At which share of Cu replaced by Zn does the distance to the site's neighbours of AlGaCu2S4 (I-42m) come to 2.341 Å, within 0.003 Å? This is determined from r2SCAN calculations carried out in the unnamed code. Only the settings 0, 6.25, 10 and 25 % are accessible to the calculations.

At 6.25 %, the first calculation yields 2.329 Å. This is below the target. To establish which way the value changes, a second run is made at 25 %, with the result 2.339 Å. With this result inside the tolerance, the search ends.